This section finds the thickness of a film with (100) faces that gives CoIrSiGe (P2_1) a surface energy of 1.305 J/m². The tolerance is 0.020 J/m². r2SCAN calculations in the unnamed plane-wave code are used. Only the settings 4.6, 9.2, 13.8 and 18.4 Å can be used.

At 18.4 Å, the first run gives 1.650 J/m².

The starting setting was at the edge of the range, and its value is too high. So the search can only move one way. Next is 9.2 Å, with a result of 1.632 J/m².

The last step went the right way but not far enough. The next run is at 4.6 Å. It gives 1.313 J/m².

That is close enough to 1.305 J/m². No further runs are needed.

All runs described above are listed here in order.

```
thickness (Å)  surface energy (J/m²)
18.4                           1.650
9.2                            1.632
4.6                            1.313
```